# A target band gap sought across crystals of four elements

Calculations with PBE0 in VASP are used to find, among 13 crystals of four elements, one whose band gap equals 1.62 eV within 0.20 eV. One candidate is calculated at a time. Structural relaxation was carried out separately, with PBE, before the properties were computed. The mean atomic mass, known for all candidates, is given in the table below.

| candidate | structure | mean atomic mass (u) |
|---|---|---|
| CdPbSeS | P3m1 | 107.7 |
| CdSi2PbO7 | C2 | 44.3 |
| Sr2CaMgF8 | I4/mmm | 32.6 |
| Sr2TiPbO6 | P4mm | 52.6 |
| TiSiN2O | Cm | 24.0 |
| MgSnPb4Te6 | P-3m1 | 144.8 |
| Na3VH6O7 | R3 | 14.0 |
| Zr2HfNi3Sn3 | Imm2 | 99.2 |
| Na5CoSO2 | P4/mmm | 26.4 |
| LiNbGeO5 | Pnma | 31.6 |
| Sc3AlIn2N6 | C2/m | 39.6 |
| YScInN3 | P3m1 | 48.5 |
| Ba2ZrSnO6 | Fm-3m | 58.1 |

Among crystals of four elements, a higher mean atomic mass has mostly gone with a smaller band gap in earlier results, and the search uses this as a guide. Sr2TiPbO6 is taken first. Its band gap comes out as 2.64 eV. As the result exceeds the target, the next candidate should have a higher mean atomic mass. Ba2ZrSnO6, with 58.1 u, yields 6.15 eV. Ba2ZrSnO6 moved the result away from the target, showing that the mean atomic mass is not all that matters. As the result exceeds the target, the next candidate should have a higher mean atomic mass. CdPbSeS, with 107.7 u, yields 2.51 eV. To bring the result down, a crystal with a higher mean atomic mass is chosen, namely MgSnPb4Te6 at 144.8 u, and it yields 1.57 eV. As the result falls within the tolerance, this crystal is the one the search was for.